For SiGeSn2 (Pmm2), the share of Sn replaced by As is sought that yields a lattice parameter b of 4.3171 Å, with a tolerance of 0.0020 Å. Answers are obtained from PET-MAD-S 1.6 calculations carried out with UPET. In the present work, only the settings 0, 6.25, 12.5 and 25 % were accessible to calculation.

The search starts at 12.5 % and returns 4.3001 Å. The value lies below the target. To establish the direction of change, a second run at 6.25 % is made, giving 4.3052 Å. The direction was right but the step too small. A run at 0 %, further along, gives 4.3176 Å. With this result inside the tolerance, the search is complete after three runs in total. Between the runs, a value of exactly 4.3171 Å is expected near 0.25 %.

A summary of all runs, arranged in the order in which they were made, is provided below.

| share replaced (%) | b (Å) |
|---|---|
| 12.5 | 4.3001 |
| 6.25 | 4.3052 |
| 0 | 4.3176 |